This part of the data set records a search for the share of As replaced by Sb that brings the formation energy of TaAsO4 (Pnna) to -2.26 eV/atom, to within 0.01 eV/atom, using calculations with PBE in VASP. The settings available for runs are 0, 25, 50, 75 and 100 %, and each run uses exactly one of them.

A first calculation at 0 % returns -2.13 eV/atom.
The search began at one end of the settings, where the result turned out too high. Only one direction was left open after that, and the following run, at 25 %, gave -2.17 eV/atom.
From a straight line through the previous two points, the target should lie at about 81 %. The run at 75 %, the closest setting available, returns -2.23 eV/atom.
A linear estimate from the last two runs places the target near 100 %, so the next run is made at the nearest available setting, 100 %. It yields -2.26 eV/atom.
As this lies within the tolerance of the target, the search ended at this point.

The runs described above are summarised in the table that follows, listed in the order in which they were run.

| share replaced (%) | formation energy (eV/atom) |
|---|---|
| 0 | -2.13 |
| 25 | -2.17 |
| 75 | -2.23 |
| 100 | -2.26 |